# Strain along [010] under uniaxial stress as a control on the uniaxial stress of HfTiPb2O6 (Pmm2)

My aim in this section is to find the strain along [010] under uniaxial stress at which HfTiPb2O6 (Pmm2) attains a uniaxial stress of 4.01 GPa, to within 0.40 GPa. The calculations were done with PBEsol, using VASP 6.6.1. The available data are limited to the settings -2, -1, +1 and +2 %.

The first run, at +1 %, gives 2.09 GPa. The search has so far produced a value that is too low. As more stretching needs more tensile stress, the setting to try next is +2 %. Its result is 4.10 GPa.

That is close enough to 4.01 GPa, and the search is complete. By interpolation, the setting that gives exactly 4.01 GPa lies near +1.96 %.